Out of 13 crystals that contain aluminium we seek one whose band gap is 3.73 eV to within 0.20 eV, computing the band gap for one candidate at a time with revTPSS in VASP. The structures used here had been relaxed beforehand with a different method, PBE. For every candidate, the mean atomic mass is known in advance:

```
candidate       structure  mean atomic mass (u)
ScAlMgO4              R3m                  22.9
AlGaCd3SnO8            Cm                  48.6
AlInFe2Cu2          P-6m2                  63.4
TiNbAl2Co4         P4/mmm                  53.8
ScAl2InN4              Cm                  33.7
AlCo2Cu            P4/mmm                  52.1
Li2Al2SiGe3O12         P1                  25.3
Al5Co                P2/m                  32.3
Al3NiAg2           P4/mmm                  59.2
Al4SbAs2P             R3m                  51.3
AlFeBi2O6            Amm2                  59.7
Al2Ga2PN3            Fmm2                  33.3
K2AlAuI6           P4/mmm                 106.4
```

Among crystals that contain aluminium, a higher mean atomic mass has mostly gone together with a smaller band gap in earlier results. The search uses this as a guide.

1. Candidate 1 is AlGaCd3SnO8, giving 0.62 eV.
2. The value is too low, so the search turns to a lower mean atomic mass: ScAlMgO4, at 22.9 u, gives 4.17 eV.
3. The straight line through the two latest results reaches the target at a mean atomic mass near 26.1 u, so Li2Al2SiGe3O12, at 25.3 u the nearest remaining choice, is calculated next. It gives 3.77 eV.

This crystal is the one that was looked for, so the search ends here.